Which of 12 films that contain cobalt has a net spin moment per atom of 0.8 μB, within 0.1 μB? We calculate the net spin moment per atom for one candidate at a time with PBEsol in the unnamed plane-wave code.

For each candidate, the density of states near the Fermi level is known from earlier calculations. The table shows these values.

```
candidate,crystal structure,film,DOS within 0.2 eV of the Fermi level (states/eV per atom)
CoRh(10-11),R-3m,4.5 Å,1.32
AlCoAgIr(110),–,"8 Å, Ag at the surface",1.00
ZrCoH3(100),Cmcm,3.5 Å,0.42
FeCo8(100),I4/mmm,7.4 Å,1.15
Fe2CoNi2(110),I4/mmm,3.5 Å,1.31
Al2Co3Ag(001),–,"12 Å, Ag at the surface",0.94
MnCoSb4(110),P2/m,5.7 Å,0.56
CoCuAg2(010),C2/m,5.4 Å,0.96
CoNiCu(11-20),P3m1,6.2 Å,1.14
ThCo2Si2(100),I4/mmm,8.0 Å,0.57
CoAg(11-20),WC type,6.7 Å,1.14
FeCo4Ni4(001),I4/mmm,6.9 Å,1.32
```

Among films that contain cobalt, a higher density of states near the Fermi level mostly goes with a larger net spin moment per atom. Earlier results show this, and the search uses it.

First candidate: FeCo8(100). Result: 1.8 μB.

Too high. We pick a candidate with a lower density of states near the Fermi level, ThCo2Si2(100) (0.57 states/eV per atom). The result is 0.0 μB.

Too low. We pick a candidate with a higher density of states near the Fermi level, CoCuAg2(010) (0.96 states/eV per atom). The result is 0.4 μB.

Below the target, so we move to a higher density of states near the Fermi level. CoNiCu(11-20) has 1.14 states/eV per atom and gives 0.8 μB.

This crystal meets the target of 0.8 μB. The search ends here.